### Search over thickness of a film with (100) faces for a target band gap in MgSiO3 (C2/m)

We search for the thickness of a film with (100) faces at which the band gap of MgSiO3 (C2/m) reaches 2.928 eV within 0.020 eV, using PBE calculations in VASP. All calculations use structures that we first relax with PBEsol. The available settings are limited to 5.2, 10.3, 15.5 and 20.7 Å.

We start at 10.3 Å and obtain 3.204 eV. The result lies above the target, so we probe 20.7 Å to see which way the value moves. This run gives 3.295 eV. The value moves away from the target. We therefore turn to 5.2 Å, on the opposite side, and obtain 2.938 eV. This satisfies the tolerance, and the search concludes.

The next table records the complete sequence of runs described in this section, in the order in which we made them.

| thickness (Å) | band gap (eV) |
|---|---|
| 10.3 | 3.204 |
| 20.7 | 3.295 |
| 5.2 | 2.938 |